# The pressure at which CsLiBrCl (R3m) reaches a target density

We search for the pressure that sets the density of CsLiBrCl (R3m) to 3.611 g/cm³ within 0.010 g/cm³. Each run uses PBE in GPAW 26.7.0. Calculations are available only at 0, 0.5, 1 and 1.5 GPa.

The initial setting is 0 GPa. It yields 3.419 g/cm³. The current result is too low. It is known that pressure raises the density. This points to 1 GPa, which yields 3.618 g/cm³. This is within the tolerance, so no further run is needed.